Calculations with PBE+D3(BJ) in Quantum ESPRESSO 7.5 search 8 crystals with the antifluorite structure for a maximum zone-centre phonon frequency without LO shift of 222.38 cm⁻¹, within 10.00 cm⁻¹. One candidate is calculated at a time. For all candidates, the mean atomic mass is known in advance. The values are as follows.

| candidate | mean atomic mass (u) |
|---|---|
| Ag2S | 83 |
| Mg2Pb | 85 |
| Rb2S | 68 |
| Mg2Sn | 56 |
| Li2S | 15 |
| Na2S | 26 |
| K2S | 37 |
| Li2O | 10 |

Among crystals with the antifluorite structure, a higher mean atomic mass mostly goes with a lower maximum zone-centre phonon frequency without LO shift, according to earlier results. The search made use of this.

Rb2S is calculated first. Its maximum zone-centre phonon frequency without LO shift comes out as 148.25 cm⁻¹. The result is too low. The next crystal, Mg2Sn, has a lower mean atomic mass of 56 u. It yields 219.00 cm⁻¹. This crystal is the one sought. The search needed two runs in total.